**Finding the strain along [100] under uniaxial stress that gives Al3Cu (C2/m) the wanted Fermi velocity**

At which strain along [100] under uniaxial stress does Al3Cu (C2/m) have a Fermi velocity of 11.011 ×10⁵ m/s? We accept a deviation of 0.008 ×10⁵ m/s. The calculations use PBE in GPAW 26.7.0. Structure relaxation was a separate step. It used another method, PBEsol. You can run the calculation at -1.2, 0, +1.2 and +2.4 %, but at no other setting.

The first run is at 0 %. It gives 11.040 ×10⁵ m/s. Too high. With only one run, the direction is unknown. So we try −1.2 % next and get 11.155 ×10⁵ m/s. The last step went the wrong way. So we try +1.2 %, on the other side. This gives 11.011 ×10⁵ m/s. This is within the tolerance, so the search ends.